The goal: among 13 crystals of four elements, find an effective electron mass of 0.48 mₑ. Within 0.02 mₑ is fine. The effective electron mass comes from PBEsol+D3(BJ), run in GPAW, candidate by candidate. One thing to know: the crystal structures came from an earlier relaxation with PBE+D3(BJ). First, the band gap of each candidate. These come from earlier calculations.

| candidate | band gap (eV) |
|---|---|
| CuSbCl2F2 (Pmn2_1) | 0.949 |
| GaIn3Se2S2 (P3m1) | 0.482 |
| Al4TeSe2S (P3m1) | 0.505 |
| Al2GaBN4 (P-6m2) | 1.994 |
| AlBAsN (P-6m2) | 0.629 |
| Ga4TeSe2S (P3m1) | 0.507 |
| Ga6In2Se5S3 (P3m1) | 0.674 |
| GaInSeS (R3m) | 0.679 |
| AlGa2B3N6 (Amm2) | 2.183 |
| CuSbBr2F2 (Pmn2_1) | 0.860 |
| GaInSeS (P-6m2) | 0.565 |
| CaMgCd2Cl8 (P2/m) | 3.668 |
| InBAsN (P-6m2) | 0.640 |

We look at earlier results for crystals of four elements. Those with a larger band gap mostly show a larger effective electron mass. So we choose with that in mind.

Let's begin with GaInSeS (R3m). We get 0.11 mₑ.

The value is too low, so we move to a larger band gap. We take AlGa2B3N6 (2.183 eV) and get 0.48 mₑ.

This crystal fits. The search ends here.